Target: a longitudinal speed of sound of 5.435 km/s, tolerance 0.100 km/s, among 12 crystals that contain lanthanum. The calculations use r2SCAN in VASP and treat one candidate at a time.

From earlier calculations, the candidates have the following mean nearest-neighbour distances:

```json
[
  {"candidate": "LaIn3", "structure": "Cu3Au type", "mean nearest-neighbour distance (Å)": 3.3674},
  {"candidate": "KLaZr2O6", "structure": "P4/mmm", "mean nearest-neighbour distance (Å)": 2.2261},
  {"candidate": "NaLaBiI", "structure": "P4/mmm", "mean nearest-neighbour distance (Å)": 3.2766},
  {"candidate": "LaAs", "structure": "rock salt", "mean nearest-neighbour distance (Å)": 3.0987},
  {"candidate": "LaSe", "structure": "rock salt", "mean nearest-neighbour distance (Å)": 3.0513},
  {"candidate": "LaYSi2O7", "structure": "C2", "mean nearest-neighbour distance (Å)": 1.7531},
  {"candidate": "LaTe", "structure": "CsCl type", "mean nearest-neighbour distance (Å)": 3.4160},
  {"candidate": "La3Mg", "structure": "Cu3Au type", "mean nearest-neighbour distance (Å)": 3.6322},
  {"candidate": "LaO", "structure": "rock salt", "mean nearest-neighbour distance (Å)": 2.5715},
  {"candidate": "LaIn2Sn", "structure": "P4/mmm", "mean nearest-neighbour distance (Å)": 3.3172},
  {"candidate": "LaHg", "structure": "CsCl type", "mean nearest-neighbour distance (Å)": 3.3782},
  {"candidate": "LaPt2Sn", "structure": "P4/mmm", "mean nearest-neighbour distance (Å)": 3.0356}
]
```

Earlier results on crystals that contain lanthanum guide the selection. Where the mean nearest-neighbour distance is larger, the longitudinal speed of sound is mostly lower.

The candidate LaAs goes first and gives 4.642 km/s.

The result falls short of the target. We move to a smaller mean nearest-neighbour distance and pick LaO (2.5715 Å), which gives 5.467 km/s.

This is the crystal sought. The search takes two runs in all.